**Search among crystals that contain zirconium for a set formation energy**

This entry records a search among 13 crystals that contain zirconium for one with a formation energy of -1.07 eV/atom, within 0.10 eV/atom. Candidates are calculated one after another with PBEsol, using VASP. The candidates and their mean nearest-neighbour distance, taken from earlier calculations, are shown below.

```
candidate   structure  mean nearest-neighbour distance (Å)
Zr6AlCoSb       P-62m                                 2.76
YZr3HfAlN2       P3m1                                 2.46
ZrHfSi2S2        Imma                                 2.58
ZrSiO          P4/nmm                                 2.23
ZrTiSi2Ge2         C2                                 2.63
Zr3SiO8          Pmmm                                 2.06
ZrTa4W3C8         R3m                                 2.20
ZrMoSi2          R-3m                                 2.53
CaZr3Pb2O9       P4mm                                 2.12
MgZr2As3Cl     P4/mmm                                 2.63
Zr2SiSnO8        Amm2                                 1.92
Zr3TiN4        I4/mmm                                 2.23
Zr2CN4          P-3m1                                 1.73
```

Earlier results for crystals that contain zirconium show that those with a larger mean nearest-neighbour distance mostly have a higher formation energy, which guides the choice of candidate.

1. The first candidate is MgZr2As3Cl, with a formation energy of -0.96 eV/atom.
2. Since this lies above the target, the next candidate is ZrMoSi2, with a smaller mean nearest-neighbour distance of 2.53 Å. It gives -0.30 eV/atom.
3. ZrMoSi2 goes against the expected trend, moving the result away from the target. Other factors besides the mean nearest-neighbour distance must matter. As the result is too high, the search moves to a smaller mean nearest-neighbour distance, choosing ZrSiO (2.23 Å). This gives -1.92 eV/atom.
4. Drawing a straight line through the two latest results gives a mean nearest-neighbour distance of about 2.39 Å. YZr3HfAlN2, with 2.46 Å, is the nearest of those remaining and gives -1.06 eV/atom.

This crystal is therefore the one that was looked for, and no further candidates need checking.